Sought: a crystal among 11 crystals of space group C2 that contain oxygen whose band gap is 3.89 eV, within 0.20 eV. The band gap is obtained with AM05 in Quantum ESPRESSO, for one candidate at a time. Prior to these calculations, all structures were relaxed with PBEsol.

The candidates are listed below together with their known mean atomic mass.

```
candidate  mean atomic mass (u)
Si2GeO6                    25.0
LaYTa2O8                   59.8
InHgH2O2                   58.2
LiV2BiO7                   39.1
Ti2GeO6                    29.4
GeC3O8                     19.7
GePb2O6                    64.8
Si2CO6                     18.2
YScSi2O7                   27.5
TiSi2O6                    22.2
LaYNb2O8                   45.1
```

For crystals of space group C2 that contain oxygen, earlier results indicate that the band gap mostly falls as the mean atomic mass rises. Candidates were therefore chosen on this basis. InHgH2O2 is calculated first. A band gap of 0.00 eV is obtained. The last value lies below the target. Moving to a lower mean atomic mass, TiSi2O6 (22.2 u) is calculated, and 4.34 eV is obtained. A straight line through the last two results puts the target at a mean atomic mass of about 25.9 u. Of the remaining candidates, Si2GeO6 comes closest (25.0 u), and it gives 4.75 eV. Contrary to the rule of thumb, Si2GeO6 lies further from the target. The mean atomic mass alone therefore does not decide the result, and the search goes on. A crystal with a higher mean atomic mass is required, as the last value is too high. Ti2GeO6, whose mean atomic mass is 29.4 u, yields 3.86 eV. The target of 3.89 eV is matched within the tolerance by this crystal, and the search was closed after four runs.